This entry records a search for the pressure at which V2MoS6 (P4_2/mnm) attains a volume per atom of 16.494 Å³ to within 0.090 Å³, using r2SCAN in VASP 6.6.1. For this question the available runs cover 0, 5, 10 and 15 GPa only.

The opening run is made at 0 GPa and comes out at 17.785 Å³. So far the result is too high. It is known that pressure lowers the volume per atom, so 10 GPa is the natural next step, and it gives 16.521 Å³. With this the result falls inside the tolerance, so no further runs are needed.